Locating a target volume per atom for CdO (P6_3/mmc) by scanning the share of Cd replaced by Zn

We determine the share of Cd replaced by Zn at which the volume per atom of CdO (P6_3/mmc) reaches 15.3 Å³ within 0.2 Å³, using OFR2 calculations in VASP 6.6.1. The accessible settings are limited to 0, 16.7, 50, 83.3 and 100 %.

We start at 83.3 % and obtain 12.0 Å³.

Below target after one run, the search continues at 16.7 %, with a result of 14.7 Å³.

Following a straight line through the latest pair of runs points to roughly 2 %. The calculation at 0 % returns 15.3 Å³.

Agreement with the target of 15.3 Å³ is within the tolerance, which concludes the search after three runs.

The complete sequence of calculations is summarized in the following table, in order of execution.

| share replaced (%) | volume per atom (Å³) |
|---|---|
| 83.3 | 12.0 |
| 16.7 | 14.7 |
| 0 | 15.3 |